### Finding the biaxial strain in the (110) plane that gives Mg2NiAu (P4/mmm) the wanted Fermi velocity

This search concerns Mg2NiAu (P4/mmm). We want the biaxial strain in the (110) plane at which its Fermi velocity is 6.780 ×10⁵ m/s, within 0.004 ×10⁵ m/s. All runs use PBE in VASP 6.6.1. Pick the setting from this list: -1, -0.5, 0, +0.5 and +1 %. Other values cannot be run.

At 0 %, the first run gives 6.763 ×10⁵ m/s. The value is too low. We do not yet know the direction. A second run at −1 % gives 6.810 ×10⁵ m/s.

From the last two runs, a straight line points to about −0.36 %. We use −0.5 %, the nearest available setting. The result is 6.780 ×10⁵ m/s. This is within the tolerance, so the search ends.